The question is which of 13 crystals of space group I-4 has a transverse speed of sound of 2.4 km/s, within 0.1 km/s. The transverse speed of sound is calculated with MACE-MPA-0 in MACE, one candidate at a time. Known mean atomic masses of the candidates:

| candidate | mean atomic mass (u) |
|---|---|
| BeSeO4 | 25 |
| LiCdAgSiS4 | 48 |
| SiGe5N8 | 36 |
| ScTaGe2O8 | 42 |
| BeCdSnPbAs4 | 93 |
| SrCaAu4O8 | 75 |
| AlGa4P5 | 46 |
| BeSO4 | 18 |
| ZnCdSn2As4 | 89 |
| Zn2AlPN4 | 31 |
| InB4Sb4P | 68 |
| Al4As3PO16 | 26 |
| Na2GaInS4 | 45 |

Guide for the search: earlier results for crystals of space group I-4. In these, the transverse speed of sound is mostly lower where the mean atomic mass is higher.

1. The first calculation is for BeSeO4. The result is 3.1 km/s.
2. Too high. The next pick is AlGa4P5, whose mean atomic mass is higher, at 46 u. It gives 3.4 km/s.
3. AlGa4P5 did not bring the result closer. The mean atomic mass is only a rough guide. Since the value is too high, SrCaAu4O8 follows. Its mean atomic mass of 75 u is higher. The calculation gives 2.1 km/s.
4. A linear estimate from the last two results gives a mean atomic mass of about 68 u. The closest remaining candidate is InB4Sb4P, with 68 u. Its result is 2.4 km/s.

This crystal matches the target of 2.4 km/s. The search is complete after four runs.